Screening films that contain iridium by density of states near the Fermi level

Question: which of these 15 films that contain iridium reaches a density of states near the Fermi level of 1.133 states/eV per atom, within 0.050 states/eV per atom? We answer it with PBEsol in Quantum ESPRESSO, one candidate per run. The table below shows the mean nearest-neighbour distance for each candidate. These values come from earlier calculations.

```
candidate,crystal structure,film,mean nearest-neighbour distance (Å)
IrS2(001),Pa-3,5.7 Å,2.29
GaIr3Ge2(001),–,"9 Å, Ga at the surface",2.45
Pd2RhIr(010),C2/m,4.1 Å,2.58
Ir3Ru3S2O10(010),–,"10 Å, S at the surface",1.97
AgPt2Ir(010),–,"8 Å, Ag at the surface",2.67
CdIr4(10-11),R-3m,9.5 Å,2.64
IrRu3(100),Imm2,5.4 Å,2.53
Ir3Ge2Pb(001),–,"9 Å, Pb at the surface",2.49
RhIr3(100),I4/mmm,3.8 Å,2.57
IrSi2(111),fluorite,6.6 Å,2.40
ScIrSi3(100),I4mm,8.1 Å,2.41
ZrIr2MoSi2(100),Pmn2_1,3.8 Å,2.47
Rh2IrSn(100),I4/mmm,7.9 Å,2.69
Pd3Ir(010),P2_1/m,7.7 Å,2.62
CaHfZnIr(110),F-43m,9.4 Å,2.70
```

This rule holds for films that contain iridium in earlier results: if the mean nearest-neighbour distance is larger, the density of states near the Fermi level is mostly higher too. It guides the search.

We start with IrSi2(111). Its density of states near the Fermi level comes out as 0.501 states/eV per atom.

The value is below the target. So the next crystal should have a larger mean nearest-neighbour distance. CdIr4(10-11) has 2.64 Å, and it gives 1.115 states/eV per atom.

The search ends here, after two runs. This is the crystal we looked for.